**Finding a target band gap within films that contain chlorine**

Using PBE in VASP 6.6.1, I calculate the band gap of 11 films that contain chlorine one at a time until one gives 2.2 eV within 0.1 eV. From earlier calculations, I already have the mean nearest-neighbour distance for every candidate:

| candidate | crystal structure | film | mean nearest-neighbour distance (Å) |
|---|---|---|---|
| Rb2TiCl6(111) | Fm-3m | 17.7 Å | 2.625 |
| K2BrCl(110) | P4/mmm | 6.6 Å | 3.196 |
| Na3Ag2Cl5(11-20) | R-3m | 4.0 Å | 2.615 |
| KCl(110) | – | 8 Å, K at the surface | 3.287 |
| Cs2PbCl6(111) | Fm-3m | 12.5 Å | 2.832 |
| Ag2BrCl(11-20) | R-3m | 4.1 Å | 2.406 |
| Mg2ClF3(100) | – | 9 Å, Cl at the surface | 2.064 |
| BaPbCl4(110) | – | 10 Å, Pb at the surface | 2.929 |
| CuAgCl2(11-20) | P3m1 | 3.9 Å | 2.279 |
| Cs2SnCl6(100) | Fm-3m | 15.2 Å | 2.744 |
| InAuAsCl(100) | Pmn2_1 | 8.1 Å | 2.524 |

My choice was guided by earlier results for films that contain chlorine. In these, a larger mean nearest-neighbour distance mostly comes with a larger band gap.

InAuAsCl(100) comes first, and its band gap is 0.6 eV. The last result falls short, so I turn to BaPbCl4(110), whose mean nearest-neighbour distance of 2.929 Å is larger. This gives 3.6 eV. A linear estimate gives a mean nearest-neighbour distance of about 2.740 Å. The nearest remaining candidate is Cs2SnCl6(100) with 2.744 Å, and its result is 2.7 eV. Drawing a straight line through the last two results, I expect the target at a mean nearest-neighbour distance of about 2.641 Å. Rb2TiCl6(111), with 2.625 Å, is nearest and gives 2.2 eV. With this result, the search is complete. This is the crystal I was after.